**Matching a required band gap among crystals that contain nitrogen**

The search covers 14 crystals that contain nitrogen for a band gap of 3.859 eV ± 0.200 eV. Each candidate is calculated separately with PBE0 in PySCF. Before the calculations, each structure was relaxed with r2SCAN. The candidates, with their known mean atomic mass:

| candidate | mean atomic mass (u) |
|---|---|
| RbN3 (P4/mmm) | 31.9 |
| Ga3AsN4 (P3m1) | 42.5 |
| ScAl2InN4 (P2/m) | 33.7 |
| B4PN3 (P-43m) | 14.5 |
| BN (wurtzite) | 12.4 |
| ScInN2 (P4/mmm) | 46.9 |
| ScIn3N4 (Pm-3m) | 55.7 |
| GaInN2 (Pmc2_1) | 53.1 |
| ScN (rock salt) | 29.5 |
| Ba3AsN (Pm-3m) | 100.2 |
| AlGaInN3 (P3m1) | 42.3 |
| Al3P2N (P3m1) | 26.2 |
| AlN (wurtzite) | 20.5 |
| InN (rock salt) | 64.4 |

The choice is guided by earlier results for crystals that contain nitrogen: where the mean atomic mass is higher, the band gap is mostly smaller.

The first candidate is ScIn3N4, with a band gap of 1.636 eV.

RbN3 follows, chosen for its lower mean atomic mass of 31.9 u. Result: 5.758 eV.

A straight line through the last two results puts the target at a mean atomic mass of about 42.9 u. Closest among those left is Ga3AsN4 (42.5 u), which gives 1.177 eV.

Estimating linearly, the target corresponds to a mean atomic mass of about 36.3 u. ScAl2InN4, at 33.7 u, is run next and gives 3.756 eV.

That meets the target within the tolerance. This crystal is the one sought, and the search ends here.